Target: a band gap of 0.34 eV for Si5Ge (Imm2), within 0.01 eV. I vary the pressure and calculate with PBEsol, using GPAW. I have no settings other than 0, 2, 4, 6 and 8 GPa to work with.

First run, at 0 GPa: 0.45 eV.

I started at one end of the available settings and the value was too high. Every remaining setting lies on one side. With 4 GPa the value is 0.38 eV.

A linear estimate gives about 6.3 GPa. I take 6 GPa, the nearest setting, and get 0.34 eV.

That meets the target of 0.34 eV, and I end the search.